For Sn3Se5S (P3m1), the strain along [0001] under uniaxial stress is to be found at which the density comes to 5.85 g/cm³ ± 0.01 g/cm³. Each setting is calculated with PBE+D3(BJ) in GPAW. We can perform runs at -4.5, -3, -1.5 and 0 %, but at no other settings.

Run 1 is made at 0 %. It gives 5.79 g/cm³. The value so far is too low. Since stretching a crystal usually lowers its density, the next run moves to −3 %, which gives 5.92 g/cm³. A linear estimate from the last two points puts the target near −1.4 %, so the run is made at −1.5 %, the closest setting available, and gives 5.85 g/cm³. The deviation from the target is now within the tolerance. The search therefore ends after three runs.

The following table gathers the runs described so far, listed in the sequence in which they were performed.

```
strain (%)  density (g/cm³)
0                      5.79
−3                     5.92
−1.5                   5.85
```